Selecting from crystals of space group R3m by elastic constant C13

The search covers 14 crystals of space group R3m and looks for an elastic constant C13 of 9.5 GPa ± 1.0 GPa. Each candidate gets its own PET-MAD-S 1.6+D3(BJ) calculation in UPET.

Each candidate already has a calculated volume per atom. The values are these:

```
candidate  volume per atom (Å³)
Al3GaAs3P                 21.94
ZnCdAsI                   30.09
Cd2TeSe                   31.43
SnPbAsP                   32.83
Ga2TeSe                   27.19
SnPbSbP                   36.11
Zn4Te3Se                  26.54
SnPbBiP                   37.30
Al7Sb4P3                  25.06
AlGa4As5                  22.47
Al4GaSb5                  28.96
Ga5SbAs4                  23.61
BiAsTe2Se                 29.56
Al4GaAsP4                 20.63
```

In crystals of space group R3m, a larger volume per atom usually comes with a lower elastic constant C13, according to earlier results. The search relies on this. The candidate Al7Sb4P3 goes first and gives 34.6 GPa. The result exceeds the target. We move to a larger volume per atom and pick SnPbSbP (36.11 Å³), which gives 10.0 GPa. This crystal meets the target of 9.5 GPa. The search ends after two runs.